**Locating a chosen Young's modulus among crystals that contain cadmium**

This section searches 11 crystals that contain cadmium for a crystal with a Young's modulus of 75 GPa, to within 1 GPa. Each candidate in turn is calculated in VASP with PBE.

Earlier calculations give the formation energy of each candidate, as listed in the following table.

\begin{tabular}{lr}
\hline
candidate & formation energy (eV/atom) \\
\hline
CdPb2Se3 (P-3m1) & -0.532 \\
Y2CdSe4 (spinel) & -1.533 \\
Ca2ZnCdSe4 (P4/mmm) & -1.162 \\
MgZnCd2Se4 (I-4) & -0.796 \\
ZnCdHgTe3 (Cm) & -0.354 \\
CdPb2Te3 (P-3m1) & -0.361 \\
ZnCdSe2 (P3m1) & -0.637 \\
Ga2CdSe4 (I-4) & -0.622 \\
ZnCdO2 (Pmc2\_1) & -1.212 \\
ZrCdO3 (R32) & -2.428 \\
SrCaCd2 (Heusler) & -0.341 \\
\hline
\end{tabular}

In the search that follows, one guide is the trend seen earlier for crystals that contain cadmium: where the formation energy is higher, the Young's modulus is mostly lower.

We begin with Ca2ZnCdSe4, which gives 72 GPa.

Below the target as it is, this result calls for a crystal with a lower formation energy. The choice falls on ZnCdO2, with -1.212 eV/atom, which gives 75 GPa.

The crystal sought is therefore this one, found within the tolerance of the target after two runs.